Which biaxial strain in the (100) plane gives SiGe3O8 (P2/m) a mean nearest-neighbour distance of 1.837 Å? We accept any result within 0.001 Å. To find out, we run PET-MAD-S 1.6+D3(BJ) calculations in UPET. Only the following settings can be chosen for a run: -1, 0, +1 and +2 %.

The first run is at 0 %. It gives 1.830 Å. The current value is too low. Here the physics helps, since stretching a crystal usually moves its atoms apart. The next setting is therefore +2 %. It gives 1.845 Å. The last two runs define a straight line. That line hits the target near +0.9 %. We run at +1 %, the nearest setting, and obtain 1.837 Å. We are done. The run at +1 % gives 1.837 Å, close enough to 1.837 Å. In total we needed three runs.